We look for the strain along [010] under uniaxial stress that brings the density of TiWO5 (Pmn2_1) to 5.39 g/cm³, with a tolerance of 0.01 g/cm³, using PBE calculations in the unnamed code. Calculations are possible at -2, -1, 0, +1 and +2 %, but not at any setting in between.

A first run at 0 % yields 5.46 g/cm³.

At this stage the value is too high. We know that stretching a crystal usually lowers its density, so we move to +2 % and obtain 5.39 g/cm³. This result is close enough to the target, so no further runs are needed.